Calculations with MACE-MPA-0 in MACE were used to find the strain along [100] under uniaxial stress at which SrHfO3 (Cmcm) has a mean nearest-neighbour distance of 2.193 Å, within 0.001 Å. The settings at which runs are possible are limited to -1, -0.5, 0, +0.5 and +1 %.

The search was started at 0 %, where 2.196 Å was obtained. Because the result so far was too high and stretching a crystal usually moves its atoms apart, -1 % was chosen next. It gave 2.190 Å. A linear estimate from the last two runs puts the target at about -0.50 %, so the nearest setting available, -0.5 %, was used next. It gave 2.193 Å. The target of 2.193 Å is met within the tolerance, so no further runs were needed.